The question is at which biaxial strain in the (111) plane the isotopically pure lattice thermal conductivity at 300 K of AlAs (zinc blende) reaches 87.82 W/(m K), within 0.30 W/(m K). Calculations with PET-MAD-S 1.6 in UPET answer it. The set of accessible settings is limited to -0.8, 0, +0.8 and +1.6 %.

A first run at 0 % gives 90.17 W/(m K). This value is too high. One run does not show which way to go. A second run is therefore made at +1.6 %. It gives 85.35 W/(m K). A linear estimate from the last two runs gives about +0.78 %. The closest setting available is +0.8 %. The run there gives 87.90 W/(m K). This value is within the tolerance around the target of 87.82 W/(m K). The search is complete after three runs.

Every run described above appears in the next table. The order matches the order of the calculations.

| strain (%) | lattice thermal conductivity at 300 K, single isotopes (W/(m K)) |
|---|---|
| 0 | 90.17 |
| 1.6 | 85.35 |
| 0.8 | 87.90 |